The question here is at which biaxial strain in the (001) plane the volume per atom of GaFe2Sb (P2_1) reaches 14.378 Å³, within 0.010 Å³. Calculations with SevenNet-0 in SevenNet are used to answer it. Only the settings -2.4, -1.6, -0.8 and 0 % were available for the runs.

The first run, at 0 %, gives 14.526 Å³.

It is known that stretching a crystal usually gives it more volume. With the present value too high, the next run therefore uses -1.6 %, which yields 14.371 Å³.

The run at -1.6 %, with 14.371 Å³, meets the target of 14.378 Å³. In all, two runs were needed.

An interpolation between the runs puts exactly 14.378 Å³ at about -1.528 %.